# Selecting a crystal from crystals that contain gallium by its band gap

Among 10 crystals that contain gallium, we seek one whose band gap equals 0.50 eV within 0.05 eV, evaluating the candidates one after another with LDA in Quantum ESPRESSO. The crystal structures used here had been relaxed beforehand with a different method, PBE+D3(BJ).

Each candidate's mean atomic mass, already known, appears in the table below.

| candidate | mean atomic mass (u) |
|---|---|
| Ga2PN (P-6m2) | 46 |
| GaAlN2 (P3m1) | 31 |
| Ga2Tl2TeSe3 (P3m1) | 114 |
| Ga4TeSe2S (R3m) | 75 |
| GaTe (R3m) | 99 |
| GaS (R3m) | 51 |
| Li2Ga2TeSe3 (P3m1) | 65 |
| GaSe (R3m) | 74 |
| GaIn2Se2S (Cm) | 82 |
| Ga2In2TeSe3 (P3m1) | 92 |

Among crystals that contain gallium, a higher mean atomic mass has mostly gone with a smaller band gap in earlier results, which helped direct the search.

Starting with GaAlN2, the calculated band gap is 1.59 eV.

Since the result lies above the target, we turn to a crystal with a higher mean atomic mass, namely GaIn2Se2S (82 u), which yields 0.40 eV.

From the last two results, a linear estimate suggests a mean atomic mass of about 78 u. Among the remaining crystals, Ga4TeSe2S (75 u) lies nearest and gives 0.36 eV.

Against the rule of thumb, the step to Ga4TeSe2S moved the result away from the target. The mean atomic mass is therefore not all that matters, and we carry on. Since the result lies below the target, we turn to a crystal with a lower mean atomic mass, namely GaSe (74 u), which yields 0.53 eV.

This crystal therefore meets the target of 0.50 eV, which completes the search after four runs.